Goal: a change in volume per atom of 1.5 %, within 0.1 %, among 12 tin-doped crystals that contain silicon. Candidates are run singly with PET-OMat-S in UPET 0.3.1.

Earlier calculations give the distance to the site's neighbours for each candidate:

```
candidate   crystal structure                                                             defect  mean distance to neighbours (Å)
Si3Ge3N8                 P31c                                         Sn-doped, cell of 28 atoms                           2.0030
CrCo2Si               Heusler                                         Sn-doped, cell of 32 atoms                           2.5644
SiC               zinc blende                                         Sn-doped, cell of 54 atoms                           2.0956
Ca5Si3                 I4/mcm                                         Sn-doped, cell of 32 atoms                           3.3532
HfSi2                    Cmcm                                         Sn-doped, cell of 30 atoms                           2.8119
Si2Ge                    C2/m                                         Sn-doped, cell of 24 atoms                           2.5565
NaAlSi                   Cmme  Sn-doped, −1% biaxial strain in the (110) plane, cell of 24 atoms                           2.7941
Co4Si3Ge                   R3                                         Sn-doped, cell of 32 atoms                           2.6611
FeCo2Si               Heusler                                         Sn-doped, cell of 32 atoms                           2.5640
YIr2Si2                I4/mmm                                         Sn-doped, cell of 25 atoms                           2.6092
Mg2SiGeO6                  R3                                         Sn-doped, cell of 40 atoms                           2.3721
ZnCu2SiTe4              I-42m                                         Sn-doped, cell of 32 atoms                           2.8060
```

The choice is guided by earlier results for tin-doped crystals that contain silicon: where the distance to the site's neighbours is larger, the change in volume per atom is mostly smaller. Candidate one, Sn-doped Si3Ge3N8, yields 4.4 %. To bring the value down, Sn-doped HfSi2 (distance to the site's neighbours 2.8119 Å, so larger) is tried: 1.8 %. Sn-doped Ca5Si3 follows, chosen for its larger distance to the site's neighbours of 3.3532 Å. Result: 1.5 %. The result lies within the tolerance, so the search stops at this crystal.